Crystals of space group P-3m1: looking for a chosen minimum direct gap

Which of 14 crystals of space group P-3m1 has a minimum direct gap of 1.1 eV, within 0.1 eV? We calculate the minimum direct gap one candidate at a time with r2SCAN+D3(BJ) in VASP 6.6.1.

Below is the volume per atom of each candidate, as found in earlier calculations.

```
candidate   volume per atom (Å³)
HfPtS4                      20.5
GeSn3Se4S4                  23.7
Al2SeS                      23.2
Hf2TiSe6                    24.0
Ga2TeSe                     27.4
HfSnS4                      22.6
Ga2SeS                      23.0
In2SeS                      28.0
Mg2Al2Se5                   22.9
BaMg2As2                    26.5
ZrSeS                       24.0
TiAs2O6F2                   13.7
Sb2Te3                      33.3
TiN2O6F2                    10.7
```

Past results for crystals of space group P-3m1 point the way: a larger volume per atom has mostly come with a smaller minimum direct gap, and the choice follows from that.

To start, we calculate Sb2Te3 and get 0.4 eV. Too low a value calls for a smaller volume per atom. The candidate In2SeS, with 28.0 Å³, is calculated next and gives 1.1 eV. That fits the target of 1.1 eV, so this crystal is the answer.